### Selection from crystals of two elements on the basis of effective hole mass

For a set of 17 crystals of two elements, a candidate with an effective hole mass of 1.5 mₑ, within 0.1 mₑ, was sought. The calculations were performed with CP2K and PBE, one candidate at a time. The crystal structures had been relaxed beforehand with PBEsol.

Values of the minimum direct gap are available from earlier calculations for all candidates and are collected in the following table.

```
candidate         minimum direct gap (eV)
GaP (wurtzite)                        1.4
Sc2O3 (P-3m1)                         3.9
Si3N4 (P31c)                          4.8
CdS (P6_3mc)                          1.2
Si9Sn (Imm2)                          0.4
Si7Ge (R3m)                           1.3
GaAs (wurtzite)                       0.4
Si3Ge (Pmm2)                          0.6
SiS2 (P6_222)                         1.9
NaCl (rock salt)                      5.2
Al2Se3 (R-3c)                         1.3
Rb2S3 (Cmc2_1)                        1.4
CsSi (I4_1/acd)                       1.1
TiO2 (Pbca)                           2.3
CdTe (P6_3mc)                         0.8
SiSe2 (P6_222)                        0.9
HfO2 (P4_2/mnm)                       4.0
```

Among crystals of two elements, a larger minimum direct gap has been found in earlier results to go mostly with a larger effective hole mass, and the selection was guided accordingly. The calculation for Al2Se3, chosen as the first candidate, yielded 0.5 mₑ. Since the value fell short of the target, Sc2O3, with a larger minimum direct gap of 3.9 eV, was calculated next, yielding 0.8 mₑ. The value being below the target, the next candidate was Si3N4, which has a larger minimum direct gap (4.8 eV). It gave 1.4 mₑ. Since this result lies within the tolerance, the search was concluded with this crystal.